We want the pressure at which Ca3NiReSe7 (I4mm) has a density of 6.02 g/cm³. A deviation of up to 0.03 g/cm³ is acceptable. The calculations use PET-OMAD-S in UPET. Runs are possible only at the settings 0, 1.5, 3 and 4.5 GPa.

At 1.5 GPa, the calculation gives 5.81 g/cm³. We have a value that is too low. It is known that pressure raises the density. That points the search toward 4.5 GPa. With 4.5 GPa we obtain 6.11 g/cm³. A straight line through the last two runs reaches the target at about 3.6 GPa. The nearest available setting is 3 GPa. It gives 5.97 g/cm³. The results for 3 GPa and 4.5 GPa lie on either side of 6.02 g/cm³. These two settings are neighbours. Neither is within the tolerance. We therefore keep 3 GPa, whose result is 5.97 g/cm³. The target would be reached at about 3.5 GPa on a straight line between them.

The next table summarizes the runs described so far. They are listed in the order in which they were carried out.

```
pressure (GPa)	density (g/cm³)
1.5	5.81
4.5	6.11
3	5.97
```